### The minimum optical phonon frequency across crystals with the hcp structure and a match to the target

Here is how I searched 10 crystals with the hcp structure for a minimum optical phonon frequency of 121.6 cm⁻¹, to within 5.0 cm⁻¹. Each candidate was calculated separately with PBE in GPAW.

Here is the mean nearest-neighbour distance for each candidate, taken from earlier calculations:

```json
[
  {"candidate": "Na", "mean nearest-neighbour distance (Å)": 3.74},
  {"candidate": "Y", "mean nearest-neighbour distance (Å)": 3.55},
  {"candidate": "Lu", "mean nearest-neighbour distance (Å)": 3.40},
  {"candidate": "Ni", "mean nearest-neighbour distance (Å)": 2.48},
  {"candidate": "Os", "mean nearest-neighbour distance (Å)": 2.69},
  {"candidate": "Ru", "mean nearest-neighbour distance (Å)": 2.66},
  {"candidate": "K", "mean nearest-neighbour distance (Å)": 4.66},
  {"candidate": "Cs", "mean nearest-neighbour distance (Å)": 5.47},
  {"candidate": "Tl", "mean nearest-neighbour distance (Å)": 3.45},
  {"candidate": "Ir", "mean nearest-neighbour distance (Å)": 2.73}
]
```

For crystals with the hcp structure, previous results suggest that a larger mean nearest-neighbour distance tends to mean a lower minimum optical phonon frequency, and I picked candidates accordingly.

I started with Y, whose minimum optical phonon frequency came out at 87.4 cm⁻¹. As the last result was too low, the search moved to a smaller mean nearest-neighbour distance and took Ir (2.73 Å), giving 119.6 cm⁻¹. The calculation for Ir gives 119.6 cm⁻¹, which meets the target. That was after two runs.